Among 14 crystals that contain phosphorus, one with a density of 4.9 g/cm³, within 0.1 g/cm³, was sought. Candidates were calculated one after another with PBE, using VASP. Each candidate's mean atomic mass had been known before the search and is given here.

| candidate | mean atomic mass (u) |
|---|---|
| AlGa3Sb2P2 (I2_12_12_1) | 67.70 |
| AgPTe3 (C2/m) | 104.33 |
| Al8Bi4AsP3 (R3m) | 76.23 |
| Al2PN (R3m) | 24.74 |
| Al5Sb2P3 (C2) | 47.14 |
| Ga3InSb2P2 (R3m) | 78.68 |
| LiPSe2 (Cm) | 48.96 |
| Ga2InAs2P (P3m1) | 72.51 |
| CaIn2AsP (P6_3mc) | 75.12 |
| Al2Ga2BP5 (R3m) | 35.91 |
| KZn4PO3 (P-6m2) | 42.18 |
| Al6Sb2P3N (P3m1) | 42.70 |
| Ga3InSb3P (R3m) | 90.03 |
| CdHgPCl (Pmm2) | 94.86 |

For crystals that contain phosphorus, earlier results indicated that the density was mostly higher where the mean atomic mass was higher. This rule guided the search.

The search began with Al8Bi4AsP3, which gave 4.7 g/cm³.

The result was too low, so a crystal with a higher mean atomic mass was taken next: Ga3InSb2P2, whose mean atomic mass is 78.68 u. It gave 4.9 g/cm³.

This crystal matched the target of 4.9 g/cm³, and the search was ended after two runs.